At which thickness of a hydrogen-capped film with (110) faces does the minimum direct gap of SiC (zinc blende) come to 3.2 eV, within 0.1 eV? Calculations with vdW-DF in SIESTA give the answer. Before these calculations, all structures had been relaxed with PBE. Results can be looked up for the settings 4.6, 9.3, 13.9 and 18.6 Å, but not for any intermediate setting.

At 13.9 Å, the first run gives 2.1 eV. The result is below the target. A single run does not tell us the direction, so a second one follows at 4.6 Å, giving 3.2 eV. Since this is within the tolerance, the search is complete.